The problem is to find the pressure at which the band gap of InAgBr2 (R3m) reaches 0.47 eV, within 0.07 eV. Calculations with PBEsol in Quantum ESPRESSO are used to answer it. The admissible settings for a run are 0, 1, 2, 3 and 4 GPa. No other values can be treated.

We begin at 0 GPa, which yields 1.70 eV. The first run was made at the extreme setting, and the value obtained is too high. Only settings on one side remain, so 2 GPa is taken next. It gives 0.85 eV. A straight line through the last two runs reaches the target at about 2.9 GPa. The nearest available setting is 3 GPa, which gives 0.50 eV. The result is within the tolerance, so the target of 0.47 eV is met and no further runs are needed.